## Determination of the pressure at which CuCrO2 (R-3m) attains a specified volume per atom

Calculations with PBEsol in the unnamed code are carried out at several values of the pressure until the volume per atom of CuCrO2 (R-3m) lies within 0.02 Å³ of 10.64 Å³. Results can be obtained at -2, -1, 0, 0.9, 2.1, 4.5, 9 and 15 GPa and at no other setting.

The initial run is made at 0 GPa and gives 10.73 Å³. The value so far is too high. Since pressure lowers the volume per atom, the next setting is 9 GPa, which gives 10.21 Å³. A linear estimate from the last two results places the target near 1.56 GPa. The closest setting that can be used is 2.1 GPa, which yields 10.59 Å³. Linear estimation from the last two runs suggests 1.19 GPa. Taking the nearest available setting, 0.9 GPa, one obtains 10.67 Å³. The search ends without a setting within the tolerance. Neighbouring settings 0.9 GPa and 2.1 GPa give results on either side of 10.64 Å³. Of these, 0.9 GPa is closer, with 10.67 Å³. Interpolating linearly places the target at about 1.35 GPa.

For reference, the runs are set out below in the order in which they were made.

```
pressure (GPa)	volume per atom (Å³)
0	10.73
9	10.21
2.1	10.59
0.9	10.67
```